# Selecting from crystals that contain selenium by their band gaps

The task is to find, among 11 crystals that contain selenium, one whose band gap is 2.992 eV within 0.080 eV. Candidates are calculated one by one with TASK, using VASP. The structures used here are those obtained from a preceding relaxation with HSE06+D3. The table below lists the mean atomic mass of each candidate, which is already known.

| candidate | structure | mean atomic mass (u) |
|---|---|---|
| SnSe2 | CdI2 type | 92.2 |
| Bi4Sb2Se3 | P-3m1 | 146.3 |
| Se2C | Pbcn | 56.7 |
| In2TeSe | P-3m1 | 109.1 |
| PH2SeC8F3 | P-1 | 17.7 |
| Bi4P2Se3 | P-3m1 | 126.1 |
| SiSe2 | CdI2 type | 62.0 |
| H6SeC8 | P2_1 | 12.1 |
| H4SeCN2 | Pmc2_1 | 15.4 |
| InSe | R3m | 96.9 |
| H3SeC4 | P2_1/c | 16.3 |

Earlier results for crystals that contain selenium show that those with a higher mean atomic mass mostly have a smaller band gap. This trend guides the choice of candidates.

We begin with SnSe2, which gives 1.458 eV.

With the last value too low, PH2SeC8F3 is taken next, as its mean atomic mass (17.7 u) is lower. The calculation yields 1.922 eV.

This is too low, so a crystal with a lower mean atomic mass comes next: H6SeC8, with 12.1 u. It gives 2.950 eV.

That matches the target of 2.992 eV within the tolerance, so this is the crystal that was looked for.